### The share of Ti replaced by Si at which TiRu (CsCl type) reaches a target volume per atom

The aim is to find the share of Ti replaced by Si that brings the volume per atom of TiRu (CsCl type) to 13.1 Å³ within 0.1 Å³. We calculate this with PET-OMAD-S in UPET 0.3.1. We compute this quantity only at 0, 25, 50, 75 and 100 %.

The search begins at 100 %, which yields 12.3 Å³. Because the first run sits at an extreme setting and its value falls short of the target, every remaining candidate lies on one side. The next run uses 75 % and yields 12.6 Å³. The straight line through the two most recent points crosses the target at roughly 33 %. Running at 25 %, as close as the settings allow, gives 13.6 Å³. Drawing a straight line through the two latest results places the target at about 50 %. At the nearest setting, 50 %, we find 13.1 Å³. The result meets the tolerance, and no further runs are needed.

We summarize all of these runs below, in the order in which they were made.

```
share replaced (%)  volume per atom (Å³)
100                                 12.3
75                                  12.6
25                                  13.6
50                                  13.1
```